Using MACE-MPA-0 in MACE 0.3.16, we search 14 crystals of space group Pm that contain oxygen for one with a Young's modulus of 48 GPa, allowing a deviation of 5 GPa. Candidates are calculated one at a time.

We start from the volume per atom of each candidate, which earlier calculations have already provided:

```json
[
  {"candidate": "TaNbV2O10", "volume per atom (Å³)": 13.6},
  {"candidate": "Mn3RuO8", "volume per atom (Å³)": 11.3},
  {"candidate": "MgZnBi4O12", "volume per atom (Å³)": 14.1},
  {"candidate": "Mg2Sc2AlGaO8", "volume per atom (Å³)": 11.3},
  {"candidate": "ZnBe2CdO4", "volume per atom (Å³)": 10.2},
  {"candidate": "ZrHfSiGeO8", "volume per atom (Å³)": 11.4},
  {"candidate": "Sc2Zn2AlGaO8", "volume per atom (Å³)": 11.4},
  {"candidate": "MgZnCd2SO3", "volume per atom (Å³)": 17.1},
  {"candidate": "Li4Hg2SiGeO8", "volume per atom (Å³)": 12.2},
  {"candidate": "ZnCdCu2O4", "volume per atom (Å³)": 13.1},
  {"candidate": "CdSiH2O4", "volume per atom (Å³)": 8.6},
  {"candidate": "ZrTiNb2O8", "volume per atom (Å³)": 11.1},
  {"candidate": "Zn3CuO4", "volume per atom (Å³)": 12.3},
  {"candidate": "CaZn3O4", "volume per atom (Å³)": 13.7}
]
```

In earlier results for crystals of space group Pm that contain oxygen, the volume per atom and the Young's modulus mostly move in opposite directions, so a larger volume per atom points to a lower Young's modulus. This guides the choice.

We begin with Mn3RuO8. Its Young's modulus comes out as 114 GPa. That is too high. Moving to a larger volume per atom, we take MgZnBi4O12, whose volume per atom is 14.1 Å³. Its result is 116 GPa. The result for MgZnBi4O12 moved away from the target, against the rule of thumb. So the volume per atom is not all that counts. The search goes on. Since the result is above the target, we look for a larger volume per atom. MgZnCd2SO3, at 17.1 Å³, gives 47 GPa. With a result this close to 48 GPa, this crystal is the answer, found after three runs.